Selection by band gap from crystals that contain hafnium

I ask which of 15 crystals that contain hafnium has a band gap of 0.66 eV, within 0.05 eV, and calculate the band gap for one candidate at a time with r2SCAN+D3(BJ) in GPAW.

I list the formation energy of each candidate as found in earlier calculations.

| candidate | formation energy (eV/atom) |
|---|---|
| ZrHf2TiSe6S2 (Cm) | -1.58 |
| ZrHf3S8 (P-3m1) | -1.90 |
| ZrHfTaNbSe8 (P2/m) | -1.22 |
| Hf2TiSe6 (C2/m) | -1.46 |
| HfPt2TeSe2S3 (Cm) | -0.77 |
| HfWTe2Se2 (P-6m2) | -0.56 |
| ZrHfTa2Se8 (P2/m) | -1.22 |
| Hf3TeSe5 (P3m1) | -1.46 |
| Hf2SeS3 (Cm) | -1.82 |
| ZrHfS4 (C2/m) | -1.90 |
| Hf2TiS6 (P-3m1) | -1.78 |
| ZrHfNb2Se8 (P2/m) | -1.23 |
| ZrHfSe3S (C2/m) | -1.65 |
| ZrHfSe3S (Cm) | -1.65 |
| Hf2VTe2S4 (C2/m) | -1.29 |

In earlier results for crystals that contain hafnium, crystals with a higher formation energy mostly had a smaller band gap. I rely on this when picking the next candidate. I start with HfPt2TeSe2S3 and obtain 0.00 eV. The result stays under the target, so the next candidate should have a lower formation energy. For Hf2VTe2S4, with -1.29 eV/atom, I get 0.00 eV. That is too low, so I turn to a crystal with a lower formation energy: Hf2SeS3, whose formation energy is -1.82 eV/atom. It gives 1.17 eV. A straight line through the last two results puts the target at a formation energy of about -1.59 eV/atom. Of the candidates left, ZrHf2TiSe6S2 comes nearest with -1.58 eV/atom, and it gives 0.21 eV. Since the result lies below the target, I choose a candidate with a lower formation energy. It is Hf2TiS6 (-1.78 eV/atom), and the result is 0.65 eV. The search is complete after five runs, since this is the crystal sought.